## Setting the pressure for a target lattice parameter c in SnSbF (P-6m2)

Calculations with LDA in SIESTA are used to find the pressure at which the lattice parameter c of SnSbF (P-6m2) comes to 3.3655 Å, within 0.0060 Å. The available runs cover 0, 2, 4 and 8 GPa and nothing in between.

The search opens at 0 GPa, where the result is 3.4339 Å. It is known that pressure usually shortens the lattice parameters. With the current value too high, the search moves to 4 GPa and obtains 3.3640 Å. The value meets the target of 3.3655 Å within the tolerance. The search is complete after two runs. An interpolation between the runs places exactly 3.3655 Å near 3.91 GPa.